The aim was to find the pressure for which the mean nearest-neighbour distance of La2ScTiO6 (P4/mmm) equals 2.1447 Å within 0.0010 Å. All runs used PBE in VASP. Calculations are available only at the following settings: 0, 1.5, 3, 4.5 and 6 GPa.

The first run, at 4.5 GPa, gives 2.1327 Å. It is known that pressure usually brings the atoms closer together. As the value so far was too low, the search moved to 3 GPa, where the result was 2.1386 Å. A straight line through the last two runs reaches the target at about 1.4 GPa. The nearest available setting, 1.5 GPa, gives 2.1447 Å. The tolerance is thus satisfied, and the search terminates after three runs.